Finding among crystals of three elements a crystal with a target effective electron mass

The exercise asked which of 12 crystals of three elements had an effective electron mass of 0.11 mₑ, within 0.02 mₑ. The effective electron mass was calculated with r2SCAN in VASP 6.6.1, one candidate at a time.

Each candidate's minimum direct gap had been calculated earlier. The values were as follows.

| candidate | structure | minimum direct gap (eV) |
|---|---|---|
| Al4AsP3 | I-42m | 1.87 |
| Ge4SnC | P2_1 | 0.67 |
| Cd3Se2S | R3 | 1.19 |
| Al2InAs3 | Imm2 | 1.63 |
| Cs2SnSe3 | C2/m | 2.24 |
| CdPbTe2 | I4/mcm | 0.65 |
| Ba2AuN | R3m | 1.06 |
| Si7PbC8 | F-43m | 1.86 |
| LaLuO3 | P-6m2 | 2.54 |
| Zr7As4O8 | P-1 | 0.77 |
| HfSi2C3 | I-4m2 | 0.62 |
| In3SbP2 | I-4m2 | 0.30 |

Earlier data on crystals of three elements showed a larger minimum direct gap mostly paired with a larger effective electron mass. The next candidate was chosen with this in mind.

1. The first candidate was LaLuO3, whose effective electron mass came out as 0.53 mₑ.
2. Being too high, the result led to the choice of Al2InAs3, a crystal with a smaller minimum direct gap of 1.63 eV, which yielded 0.10 mₑ.

This crystal fell within the tolerance, so the search was complete after two runs.